We looked for a crystal with a density of 4.5 g/cm³, give or take 0.2 g/cm³, among 12 crystals that contain antimony. Candidates were calculated one by one with PET-OMAD-S in UPET 0.3.1.

We already have the mean atomic mass for all candidates, as shown here:

| candidate | mean atomic mass (u) |
|---|---|
| NaSnSb (P6_3mc) | 87.82 |
| NbCoSb (half-Heusler) | 91.20 |
| NaCu4Sb2 (R-3m) | 74.38 |
| Sr3Zn6Sb2As4 (C2/m) | 79.89 |
| Zn2CdSb2 (P-3m1) | 97.34 |
| NaSbS2 (C2/m) | 52.22 |
| B4SbN3 (P3m1) | 25.88 |
| AlSbAsP (P3m1) | 63.66 |
| Ga2In2Bi2SbAs (R3m) | 122.97 |
| SrLiSb (Pnma) | 72.11 |
| GaAlSb2 (F-43m) | 85.06 |
| ZrPbSbN (P3m1) | 108.55 |

Earlier results for crystals that contain antimony show that those with a higher mean atomic mass mostly have a higher density. This helps decide which candidate to try next.

We start with AlSbAsP, which gives 4.0 g/cm³. That is too low, so next comes a crystal with a higher mean atomic mass: SrLiSb, at 72.11 u. It gives 4.5 g/cm³. That fits, so the search stops with this crystal.